Search over biaxial strain in the (0001) plane for a prescribed in-plane stress in WS2 (P6_3/mmc)

Calculations with GFN1-xTB in tblite 0.8.0 were used to find the biaxial strain in the (0001) plane that brings the in-plane stress of WS2 (P6_3/mmc) to 4.67 GPa within 0.50 GPa. Calculations are available only at -2, -1, +1 and +2 %.

The search starts at -2 %, with a result of -5.17 GPa. The result is too low. The side of the next step is fixed by the fact that more stretching needs more tensile stress, and the run at +1 % gave 2.29 GPa.

The last two results, connected by a straight line, meet the target at about +2.0 %. At +2 %, the closest available setting, the result is 4.45 GPa. This value lies within the tolerance of the target, and the search stops here.